The minimum direct gap of Si2GeO6 (C222) as a function of the biaxial strain in the (100) plane

We look for the biaxial strain in the (100) plane that brings the minimum direct gap of Si2GeO6 (C222) to 7.022 eV, with a tolerance of 0.030 eV. The calculations use PBE0@PBE as implemented in GPAW. We used crystal structures relaxed earlier with PBEsol. We can run calculations at -3, -1.5, 0, +1.5 and +3 %, and at no other settings.

We start at 0 %, which gives 7.172 eV. This is too high, and a single run does not show which way to go, so a second run follows at +3 %. It gives 6.795 eV. A linear estimate through the two most recent results points to about +1.2 %. At +1.5 %, the nearest setting available, we get 7.007 eV. This is close enough to the target of 7.022 eV, within the tolerance, and the search ends after three runs.